We seek the biaxial strain in its plane that brings the mean nearest-neighbour distance of Hf2TeSe2S (single layer) to 2.6356 Å, within 0.0010 Å, using MACE-MPA-0 calculations in MACE 0.3.16. The admissible settings are -1.6, -0.8, 0, +0.8 and +1.6 %, and no others.

The first run is at 0 % and gives 2.6489 Å.

It is known that stretching a crystal usually moves its atoms apart. With the value too high, the search moves to -0.8 %, which gives 2.6420 Å.

Estimate (straight line, last two runs): -1.54 %. Available setting closest to it: -1.6 %, with 2.6354 Å.

This is within the tolerance, and the search ends.